## The search for a specified elastic constant C33 among crystals of space group R-3m

Among 11 crystals of space group R-3m, we seek one with an elastic constant C33 of 318 GPa (within 10 GPa). Candidates are calculated singly, with MACE-MPA-0 in MACE, until one meets this. For each candidate, the volume per atom is already known from previous calculations. These values are collected below.

```json
[
  {"candidate": "Mg6ZnSe7", "volume per atom (Å³)": 20.6},
  {"candidate": "In2TeS", "volume per atom (Å³)": 27.1},
  {"candidate": "Rh3Pb2Te2", "volume per atom (Å³)": 22.5},
  {"candidate": "TaNb2CrN4", "volume per atom (Å³)": 10.3},
  {"candidate": "VMoN2", "volume per atom (Å³)": 9.4},
  {"candidate": "CaGe2", "volume per atom (Å³)": 24.0},
  {"candidate": "Mn3Ga2Co3", "volume per atom (Å³)": 12.4},
  {"candidate": "Mg4CdO5", "volume per atom (Å³)": 10.4},
  {"candidate": "Co3Rh", "volume per atom (Å³)": 12.0},
  {"candidate": "Mg2ZnPt3", "volume per atom (Å³)": 16.9},
  {"candidate": "Ta3Fe3S8", "volume per atom (Å³)": 17.9}
]
```

The choice is guided by earlier results for crystals of space group R-3m, in which those with a larger volume per atom mostly have a lower elastic constant C33. The first candidate is In2TeS, whose elastic constant C33 comes out as 43 GPa. That is too low, so the next candidate is a crystal with a smaller volume per atom: Mn3Ga2Co3, whose volume per atom is 12.4 Å³. It gives 248 GPa. The result is below the target. We therefore move to a smaller volume per atom and take VMoN2 (9.4 Å³), which gives 324 GPa. This crystal meets the requirement, and the search is complete.